Finding the biaxial strain in the (0001) plane that gives AlBAs2 (R3m) a target minimum direct gap

At which biaxial strain in the (0001) plane does AlBAs2 (R3m) attain a minimum direct gap of 0.47 eV, within 0.01 eV? LDA calculations in PySCF address this. Crystal structures were relaxed beforehand with PBEsol. Runs are available at -0.8, 0, +0.8 and +1.6 % and at no intermediate values.

A first calculation at +0.8 % returns 0.52 eV. The value exceeds the target. Since a single run gives no direction, we try 0 % next, obtaining 0.58 eV. The linear estimate from the last two runs is about +1.47 %. At +1.6 %, nearest to it, the result is 0.46 eV. Since this matches the target of 0.47 eV within the tolerance, no further runs are needed.